To find the thickness of a film with (100) faces at which the surface energy of WMoSi2Ge2 (C2/m) comes to 1.850 J/m², give or take 0.002 J/m², I did a series of PBE runs in GPAW. The only settings available for runs are 4, 8.1, 12.1 and 16.2 Å.

The first run, at 4 Å, gives 1.684 J/m². The next run uses 12.1 Å and gives 1.847 J/m². I chose it because the first run, made at the extreme setting, gave a result that was too low, so only settings on one side were left. That step went the right way but not far enough, so I went further, to 16.2 Å. It gives 1.851 J/m². This meets the target of 1.850 J/m² within the tolerance, and I stopped after three runs.

The table below lists every run from this page in the order they were done.

| thickness (Å) | surface energy (J/m²) |
|---|---|
| 4 | 1.684 |
| 12.1 | 1.847 |
| 16.2 | 1.851 |